Which of 13 crystals that contain gallium has a maximum zone-centre phonon frequency without LO shift of 411.1 cm⁻¹, within 10.0 cm⁻¹? We calculate the maximum zone-centre phonon frequency without LO shift for one candidate at a time with rVV10 in VASP.

The mean atomic mass is already known for each candidate.

| candidate | structure | mean atomic mass (u) |
|---|---|---|
| Ga2CuS4 | P-3m1 | 47.32 |
| GaSe | R3m | 74.35 |
| Ga4BiSb3 | I4mm | 106.64 |
| AlGa | P4/mmm | 48.35 |
| Ga4TeSeS2 | P3m1 | 68.70 |
| MgGa2Se4 | R-3m | 68.52 |
| Ga2Te2Se | R-3m | 94.72 |
| GaSe | P6_3/mmc | 74.35 |
| GaBP2 | P-6m2 | 35.62 |
| Ga4TeSe3 | P3m1 | 80.43 |
| GaS | P6_3/mmc | 50.89 |
| Ga2CCl2 | P-3m1 | 44.47 |
| GaIn3Se3S | P3m1 | 85.39 |

For crystals that contain gallium, earlier results show that a higher mean atomic mass mostly goes with a lower maximum zone-centre phonon frequency without LO shift. This guides the choice.

The first candidate is Ga2CCl2. Its maximum zone-centre phonon frequency without LO shift comes out as 462.5 cm⁻¹.

This lies above the target. We move to a higher mean atomic mass and pick GaS (50.89 u). It gives 344.8 cm⁻¹.

The last two results, joined by a straight line, point to a mean atomic mass of about 47.27 u. Nearest among the remaining crystals is Ga2CuS4, with 47.32 u. Its result is 409.8 cm⁻¹.

This is the crystal we looked for.